The aim is to find the share of Sb replaced by As at which the formation energy of GaIn4Sb5 (Imm2) comes to -0.211 eV/atom, within 0.007 eV/atom. Calculations with PBEsol in VASP 6.6.1 are used for this. Runs can be carried out at the following settings only: 0, 40, 60, 80 and 100 %.

The first run, at 80 %, gives -0.179 eV/atom. As the value is above the target and one run cannot show the direction, the next run is at 40 %. The result is -0.118 eV/atom. Going the other way, to 100 %, gives -0.207 eV/atom. This value meets the tolerance, and no further runs are needed.